The goal is a minimum direct gap of 0.996 eV for Al2SbAs (P3m1), within 0.006 eV, by adjusting the biaxial strain in the (0001) plane. The runs below were done with r2SCAN+D3(BJ) in GPAW. The atomic positions and cell shapes were taken from a prior r2SCAN relaxation. Runs can be set up at -3, -2, -1 and 0 %, but not at any setting other than these.

At −1 % the result is 0.949 eV.

That is too low, and from one run alone it is not clear which way to go, so a second run is made at −2 %. It gives 0.996 eV.

That falls within the tolerance around the target, which ends the search.